For Ca (fcc), the aim is a volume per atom of 40.654 Å³, within 1.000 Å³. The share of Ca replaced by Ag is varied, and each setting is calculated with PBEsol in VASP 6.6.1. Calculations are available only at 0, 25, 50, 75 and 100 %.

Starting at 50 %, the calculation returns 24.149 Å³. This value is too low. One run does not show which way to move, so a second run is made at 100 %. It gives 16.661 Å³. The value moved away from the target. A run on the opposite side, at 0 %, gives 40.628 Å³. This meets the target of 40.654 Å³ within the tolerance. Three runs were needed in total.